At which thickness of a film with (0001) faces does the work function of VSi2 (P6_422) come to 4.194 eV, within 0.003 eV? This is answered with calculations using PBEsol in GPAW. At settings other than 4.2, 6.3, 8.4 and 10.6 Å, no runs could be done.

A first run at 4.2 Å results in 4.402 eV. With the first run at the limit of the range and its value too high, only the settings on the far side were left to try. 8.4 Å came next and gave 4.194 eV. The difference from the target is within the tolerance, and the search was complete after two runs.